To identify the biaxial strain in the (0001) plane giving a minimum direct gap of 0.362 eV (tolerance 0.008 eV) for K3P (P6_3/mmc), we performed vdW-DF-cx calculations in SIESTA at several settings. Runs are available at 0, +1.2, +2.4 and +3.6 % and at no other settings.

The initial setting of 0 % results in 0.412 eV. Since the first run was made at an extreme setting and the value obtained was too high, the remaining settings all lie on one side. Of these, +1.2 % is the next, and it gives 0.358 eV. This meets the target within the tolerance, and the search is therefore complete.